The aim is to find which of 13 crystals that contain gallium has a band gap of 3.144 eV, within 0.100 eV. The band gap is calculated with LDA in VASP 6.6.1, one candidate at a time. The atomic positions and cell shapes were optimized in advance with another method, r2SCAN.

The table lists each candidate together with its mean atomic mass, which is already known.

| candidate | structure | mean atomic mass (u) |
|---|---|---|
| InGaZnO4 | R3m | 44.8 |
| LaGa5Co | P4/mmm | 78.1 |
| Ga2Au | antifluorite | 112.1 |
| Ga2Ge2O7 | C2/c | 36.1 |
| GaInCdS4 | Ama2 | 60.7 |
| Al4GaN5 | R-3m | 24.8 |
| ScGaSiGeO7 | P1 | 29.8 |
| GaInO3 | R32 | 46.5 |
| Al5GaP4N2 | Cm | 29.7 |
| Ga2Se3 | Cc | 75.3 |
| Ga4In3As7 | R3m | 82.0 |
| AlGa4As5 | R3m | 68.0 |
| SrGa3Pd | Cmcm | 80.6 |

The choice is guided by earlier results for crystals that contain gallium, in which a higher mean atomic mass was mostly accompanied by a smaller band gap.

The first calculation is made for LaGa5Co and yields 0.000 eV. Because the last result is too low, the search moves to a crystal with a lower mean atomic mass, namely Al4GaN5 (24.8 u). The result is 3.145 eV. This is close enough to the target of 3.144 eV, and the search among the crystals ends here.